Films with (110) faces and the search for a wanted ionisation energy

The task is to find, among 12 films with (110) faces, a crystal with an ionisation energy of 4.9 eV within 0.2 eV. We use PBE in VASP and treat the candidates one by one. Earlier calculations give the band gap of each candidate, as the following table lists.

```
candidate      crystal structure    film  band gap (eV)
CsKSnCl6(110)              F-43m  11.2 Å          2.649
Ba3ZnP2S(110)             P4/mmm  16.5 Å          0.377
LiBO2(110)                 I-42d   4.5 Å          5.050
SnSiO4(110)             I4_1/amd   7.0 Å          1.676
CdTe(110)            zinc blende   9.3 Å          1.374
ZrSeS(110)                  Imma   8.0 Å          0.483
CdBiS2Br(110)               C2/m   7.8 Å          2.002
KAg3Se2(110)                C2/m   4.2 Å          2.116
K3GaP2(110)                 C2/c  14.6 Å          1.151
PbSnS2(110)               Pmc2_1   8.9 Å          1.311
TiO2(110)               I4_1/amd   5.4 Å          2.817
Rb2BrCl(110)              P4/mmm   5.8 Å          3.881
```

The choice of candidates draws on earlier results for films with (110) faces: within this group, a higher ionisation energy mostly accompanies a larger band gap.

We begin with K3GaP2(110), which gives 3.5 eV. Too low a value calls for a larger band gap. With 2.649 eV, CsKSnCl6(110) fits, and its calculation yields 7.2 eV. A straight line through the last two results puts the target at a band gap of about 1.718 eV. Among the remaining candidates, SnSiO4(110) comes nearest (1.676 eV), and it gives 7.9 eV. Here SnSiO4(110) departs from the expected trend and moves away from the target, so more than the band gap matters. The search continues. Since the result exceeds the target, the next candidate has a smaller band gap. We take PbSnS2(110) (1.311 eV) and find 4.8 eV. The crystal therefore satisfies the condition, and the search stops here.